The task is to find the thickness of a film with (001) faces at which the density of states near the Fermi level of MoSiGe (Cmcm) reaches 0.76 states/eV per atom, within 0.01 states/eV per atom. We answer it with PBE calculations in VASP 6.6.1. Calculations are available only at 4.6, 7, 9.3 and 11.6 Å, so the answer has to be chosen from among these settings.

The first run, at 9.3 Å, gives 0.61 states/eV per atom. Since the result is too low and a single point gives no direction, a second run at 7 Å is needed. It yields 0.74 states/eV per atom. The last step went the right way but not far enough, so the next run is at 4.6 Å, further on. It gives 0.76 states/eV per atom. That is close enough to the target, and the search is complete after three runs.